### Worked example: searching crystals of space group P-3m1 that contain oxygen for a target elastic constant C44

The task: among 15 crystals of space group P-3m1 that contain oxygen, find one with an elastic constant C44 of 49.12 GPa, give or take 5.00 GPa. Each candidate is calculated separately with SevenNet-l3i5, using SevenNet.

The table below lists the formation energy of each candidate, known from earlier calculations.

| candidate | formation energy (eV/atom) |
|---|---|
| Ag8OF3 | -0.55 |
| Cu2HgSiO4 | -0.63 |
| Na3Ta2NbO9 | -2.55 |
| ScGaCu2O4 | -1.83 |
| Ba3TiSn2O9 | -2.49 |
| LaLuAl2O6 | -3.18 |
| La2YAl3O9 | -3.27 |
| AlGa3Cu4O8 | -1.51 |
| AlGaHg2O4 | -1.46 |
| Ga2InBiO6 | -1.56 |
| ScAl2InO6 | -2.77 |
| Ce2SnO6 | -2.73 |
| BaSr2HfTi2O9 | -3.20 |
| K3Ta2NbO9 | -2.59 |
| Mg6SeSO4 | -1.96 |

Earlier results for crystals of space group P-3m1 that contain oxygen show that those with a higher formation energy mostly have a lower elastic constant C44. We use this to guide the choice.

1. First up is ScGaCu2O4, with a result of 24.86 GPa.
2. Since the result is too low, Ba3TiSn2O9 comes next. Its formation energy of -2.49 eV/atom is lower. The calculation gives 89.36 GPa.
3. A linear estimate from the last two results suggests a formation energy of roughly -2.08 eV/atom. We take Mg6SeSO4, whose formation energy of -1.96 eV/atom is nearest, and get 49.83 GPa.

This crystal fits the target, and the search is done.